Which number of layers gives SnSeS (P3m1) a minimum direct gap of 1.318 eV? A result within 0.040 eV counts as a hit. Runs are made with r2SCAN+rVV10 in VASP. The runs are limited to 1, 2, 3 and 5 layers.

We start at 1 layer. The result is 1.737 eV. The first run used the setting at one end of the range, and its result was too high. Only settings on one side of it are left. The next run uses 2 layers. It gives 1.518 eV.

The last change helped, but not enough. We go on to 5 layers, which gives 0.893 eV. One result at 2 layers and one at 5 layers enclose the target. The next setting, 3 layers, lies between them. It gives 1.311 eV. The tolerance is met. The search took four runs in total.